**Finding the strain along [111] under uniaxial stress that sets the transverse strain of MnAl (CsCl type)**

We wish to know the strain along [111] under uniaxial stress at which the transverse strain of MnAl (CsCl type) comes to 0.352 %, give or take 0.030 %. Calculations with WC, carried out in Quantum ESPRESSO 7.5, will settle the question. The calculations can be carried out only at the following settings: -1.5, -0.75, +0.75 and +1.5 %.

A first calculation at +0.75 % yields −0.171 %. Our value is too low at this stage. Since a crystal that is stretched in one direction usually shrinks across it, the next setting to try is −0.75 %, and it gives 0.177 %. A linear estimate from the last two runs puts the target at roughly −1.50 %. The nearest setting we can use is −1.5 %, and there the result is 0.359 %. This is within the tolerance, so the search stops here.